Setting the density of K6ZnSe4 (P6_3mc) through control of biaxial strain in the (0001) plane

For K6ZnSe4 (P6_3mc), the biaxial strain in the (0001) plane is sought at which the density comes to 2.911 g/cm³, with a tolerance of 0.004 g/cm³. Each run uses r2SCAN as implemented in VASP 6.6.1. The available runs are restricted to the settings -1.5, -0.75, 0, +0.75 and +1.5 %.

The first run, at 0 %, gives 2.878 g/cm³.
It is known that stretching a crystal usually lowers its density. With the present value too low, the appropriate next setting is -0.75 %, and it gives 2.899 g/cm³.
A straight line through the last two runs reaches the target at about -1.18 %. The nearest available setting is -1.5 %, which gives 2.920 g/cm³.
No available setting reproduces the target of 2.911 g/cm³ within the tolerance. It lies between the results for the neighbouring settings -1.5 % and -0.75 %, of which -1.5 % is closer, with 2.920 g/cm³. Linear interpolation between the two gives about -1.18 %.